## Searching among crystals that contain indium for a prescribed band gap

Using revPBE in Quantum ESPRESSO, we calculate the band gap of 11 crystals that contain indium in sequence until one reaches 0.8 eV within 0.1 eV. The structures used here were obtained from an earlier relaxation with PBEsol.

For all candidates, the mean atomic mass is available beforehand:

| candidate | mean atomic mass (u) |
|---|---|
| InSn (CsCl type) | 116.76 |
| AlInSbP (Pmm2) | 73.63 |
| Al2GaInO6 (R3) | 33.45 |
| In2AsP (R3m) | 83.88 |
| InSb (wurtzite) | 118.29 |
| InSn (C2/m) | 116.76 |
| Sc2InN3 (I4/mmm) | 41.13 |
| YSc2InN4 (R3m) | 43.71 |
| Y2Sc4GaInN8 (Pm) | 40.89 |
| YAl2InN4 (Pmm2) | 39.21 |
| In5Ag3Au2Bi2 (Cm) | 142.47 |

For crystals that contain indium, a smaller band gap has mostly been found together with a higher mean atomic mass, and the selection relies on this.

1. First, InSn (CsCl type) is calculated, yielding 0.0 eV.
2. The result falls short of the target. We turn to In2AsP, whose mean atomic mass is lower at 83.88 u, and obtain 0.2 eV.
3. The value is too low. Next comes YSc2InN4, with a lower mean atomic mass of 43.71 u, giving 0.8 eV.

This crystal meets the target of 0.8 eV within the tolerance, so the search stops here.